The aim here is to find which of 8 crystals of space group Pbam that contain oxygen has a minimum direct gap of 2.99 eV within 0.06 eV, calculating the minimum direct gap with SCAN in VASP for one candidate at a time. The geometries were taken from an earlier relaxation with r2SCAN. Known values of the mean atomic mass for all candidates are collected in the following table.

```
candidate  mean atomic mass (u)
Ba2PbO4                      78
Ca2HfO4                      46
Nb2O5                        38
Ca2GeO4                      31
Ta2O5                        63
Ca2PbO4                      50
Ca2SnO4                      38
Sr2PbO4                      64
```

Since earlier results for crystals of space group Pbam that contain oxygen mostly pair a higher mean atomic mass with a smaller minimum direct gap, candidates were chosen with this in mind. For Ca2PbO4, the first candidate, the calculated minimum direct gap is 2.06 eV. As the result falls short of the target, Nb2O5, with a lower mean atomic mass of 38 u, is calculated next and gives 3.02 eV. The value is close enough to 2.99 eV to identify this crystal as the one sought, after two runs.